The density of SnSiO4 (P2) as a function of biaxial strain in the (001) plane: locating a target value

Using PBE in CP2K 2026.2, we search for the biaxial strain in the (001) plane at which the density of SnSiO4 (P2) equals 3.76 g/cm³, give or take 0.01 g/cm³. Since calculations could be done at -2, -1, 0, +1 and +2 % only, the question must be answered among these values.

We begin at +1 % and obtain 3.71 g/cm³. The value so far is too low. Since stretching a crystal usually lowers its density, the next setting to try is 0 %, which gives 3.76 g/cm³. That is close enough to 3.76 g/cm³, and the search stops after two runs.